For AlGaIn2O6 (R3), where does the volume per atom hit 10.905 Å³, to within 0.004 Å³, as we vary the strain along [1-100] under uniaxial stress? We find out with MACE-MPA-0 in MACE. Now, runs can be done at -2.25, -1.5, -0.75 and 0 %, but not at any other setting.

Beginning at 0 %, the result is 10.994 Å³.

What we have so far is too high. Physics helps here: stretching a crystal usually gives it more volume. Following that, the next setting is -0.75 %, and it gives 10.964 Å³.

Following a straight line through the last two results lands us near -2.23 %. Running at the closest setting, -2.25 %, we get 10.904 Å³.

That is within the tolerance of the target, so the search stops here.